# Screening of films with (110) faces that contain selenium for a target ionisation energy

The question addressed is which of 11 films with (110) faces that contain selenium has an ionisation energy of 3.915 eV, within 0.060 eV. The ionisation energy is calculated one candidate at a time with PBE in GPAW. The mean nearest-neighbour distance of each candidate, as known from earlier calculations, is listed in the following table.

```
candidate      crystal structure                     film  mean nearest-neighbour distance (Å)
Pb2SeS(110)               P4/mmm                    6.1 Å                               2.7407
GePbSe2(110)              P4/mmm                    6.0 Å                               2.6652
CdSe(110)            zinc blende                    6.6 Å                               2.6261
BeSe(110)            zinc blende                    3.7 Å                               2.1433
GeSe2(110)                 I-42d                    6.4 Å                               2.3179
PbSe(110)              rock salt                   15.4 Å                               2.9868
ZnSe(110)            zinc blende                   12.0 Å                               2.4408
Zn3TeSe2(110)                  –  12 Å, Te at the surface                               2.4667
NaAgSe(110)                    –  10 Å, Ag at the surface                               2.7790
GaAgSe2(110)               I-42d                    8.6 Å                               2.4608
BaSe(110)              rock salt                   18.9 Å                               3.2494
```

For films with (110) faces that contain selenium, it is known from earlier results that a larger mean nearest-neighbour distance mostly goes with a lower ionisation energy. Candidates are chosen with this in mind.

A first calculation was made for Zn3TeSe2(110), giving 5.133 eV. The last result lies above the target, which points to a crystal with a larger mean nearest-neighbour distance. NaAgSe(110), at 2.7790 Å, produces 5.504 eV. Contrary to the rule of thumb, NaAgSe(110) gave a value further from the target, which shows that the mean nearest-neighbour distance does not decide the matter alone. The search was then continued. Since the result was too high, BaSe(110) was chosen next for its larger mean nearest-neighbour distance of 3.2494 Å. A value of 3.889 eV was obtained. With this result, the crystal sought is identified, and the search is stopped.